Which of these 12 crystals that contain gallium reaches a longitudinal speed of sound of 9.793 km/s? A miss of up to 0.100 km/s is allowed. We compute the longitudinal speed of sound of one candidate after another, using MACE-MPA-0+D3(BJ) in MACE.

Earlier calculations give the mean nearest-neighbour distance of each candidate. They are listed below.

```
candidate,structure,mean nearest-neighbour distance (Å)
Al5GaN6,R32,1.8947
Al2Ga3InAs6,C222,2.4723
Ga4CdSb4S,R3m,2.5774
AlGaSe3,R32,2.5130
GaAlAs2,Pmn2_1,2.4527
Y2Sc3GaN6,Cm,2.2097
YGaO3,C2/m,1.9285
AlGa3In2As6,C222,2.4972
GaInP6O18,P1,1.5616
ScAlGa2N4,P-42m,1.9394
Al4Ga4PN7,Cm,1.9312
AlGaP2Se8,C2,2.2625
```

For crystals that contain gallium, earlier results link mean nearest-neighbour distance and longitudinal speed of sound. Where the mean nearest-neighbour distance is larger, the longitudinal speed of sound is mostly lower. That steers the search. AlGa3In2As6 comes first. Its longitudinal speed of sound is 4.433 km/s. Too low. The next candidate should have a smaller mean nearest-neighbour distance. We take Al5GaN6 (1.8947 Å), which gives 9.764 km/s. So this crystal is the one sought. We stop here.